## Screening crystals of three elements for a target minimum direct gap

This brief records a search among 9 crystals of three elements for a minimum direct gap of 3.2 eV (tolerance 0.1 eV). Each candidate is calculated in turn with the unnamed plane-wave code at the r2SCAN+rVV10 level. For each candidate, the volume per atom has already been calculated. These values are as follows.

```
candidate        volume per atom (Å³)
LiNbO3 (R3c)                   10.459
BaNiO2 (Cmcm)                  15.433
In4Se3S3 (P2/m)                24.310
AlIn6N7 (C2/m)                 11.955
ScHO (Fddd)                    11.111
Ca2PbO4 (Pbam)                 13.652
AgAu3O2 (R-3m)                 17.444
Ge3SnO8 (Pmmm)                  9.958
Mo2Te3S (Cm)                   23.944
```

Earlier results for crystals of three elements show that those with a larger volume per atom mostly have a smaller minimum direct gap. This relation guides the choice of the next candidate.

The search starts with LiNbO3, and the result is 4.1 eV. The last value being too high, BaNiO2 follows, with a larger volume per atom of 15.433 Å³. It returns 0.8 eV. From the last two results, a straight line indicates a volume per atom of roughly 11.816 Å³. AlIn6N7, whose volume per atom of 11.955 Å³ is nearest among those left, gives 1.6 eV. Being too low, the last result points to a smaller volume per atom. ScHO, with 11.111 Å³, is calculated next and gives 2.6 eV. Result: no crystal found. Judging by the results so far and the rule that guided the search, the volume per atom of the sought crystal is expected to lie between 10.459 Å³ and 11.111 Å³. No untried candidate lies in this interval. The closest result was 2.6 eV, for ScHO.